Target: lattice parameter a of Sn (diamond) equal to 6.512 Å ± 0.009 Å, varying the share of Sn replaced by Al. Method: GFN1-xTB, run in tblite 0.8.0. The set of permitted settings is restricted to 0, 3.12, 6.25 and 12.5 %.

A first calculation at 6.25 % returns 6.403 Å. Since the result lies below the target and one run fixes no direction, a further run is made at 0 %. It yields 6.507 Å. The tolerance is met, and no further runs are needed. The search took two runs.